We look for a transverse speed of sound of 4.03 km/s, within 0.10 km/s, among 14 crystals of space group P4/mmm. The transverse speed of sound is calculated with PET-MAD-S 1.6 in UPET 0.3.1, one candidate at a time. First, the volume per atom of every candidate. Earlier calculations give these values:

| candidate | volume per atom (Å³) |
|---|---|
| InH2F | 15.030 |
| K2TaBiO6 | 13.654 |
| TiTaCN | 10.391 |
| Ba2InSbO6 | 14.463 |
| W3MoO12 | 13.656 |
| HfTiCN | 11.005 |
| LuAlIn2 | 21.637 |
| InCu2Au | 15.361 |
| HfWC2 | 11.146 |
| Cs2ScAgCl6 | 29.650 |
| Ge2SeS | 21.201 |
| Zr2TiAl | 19.960 |
| RbNaF2 | 18.589 |
| Cs2GeSnBr6 | 36.856 |

Earlier results for crystals of space group P4/mmm show that those with a larger volume per atom mostly have a lower transverse speed of sound. We use this to guide the choice. Our first calculation is for Zr2TiAl. It gives 2.40 km/s. Too low. The next candidate should have a smaller volume per atom. We choose TiTaCN, whose volume per atom is 10.391 Å³, and get 4.03 km/s. This is the crystal we were looking for.